# Tuning the work function of TaVC2 (P4/mmm) by thickness of a film with (110) faces

For TaVC2 (P4/mmm), we look for the thickness of a film with (110) faces that brings the work function to 3.814 eV, allowing a tolerance of 0.020 eV. Each run is a calculation with r2SCAN in VASP. The crystal structures were relaxed beforehand with PBEsol. It is worth stating the constraint explicitly: the only settings available for runs are 4.3, 6.5, 8.6 and 10.8 Å.

At 6.5 Å, the starting point, the result is 3.693 eV. We are too low, but one run does not show which direction raises the value. A second run at 8.6 Å gives 3.735 eV. That moved toward the target without reaching it. The next run is further on, at 10.8 Å, and gives 3.808 eV. That meets the tolerance, and we can stop after three runs.